Locating the pressure at which MoSi2 (I4/mmm) attains a target lattice parameter c

This study identifies, by calculation, the pressure required for the lattice parameter c of MoSi2 (I4/mmm) to equal 7.84 Å within 0.01 Å. All runs use PBE as implemented in CP2K. The settings considered here are limited to 0, 2.5, 5 and 7.5 GPa.

An initial run at 0 GPa yields 7.89 Å.

The present value is too high. Because pressure usually shortens the lattice parameters, the appropriate next setting is 2.5 GPa, and this yields 7.86 Å.

A linear estimate from the two latest runs gives approximately 4.2 GPa. Running at the nearest available setting, 5 GPa, yields 7.83 Å.

This value meets the target within the tolerance, and no further calculations are required.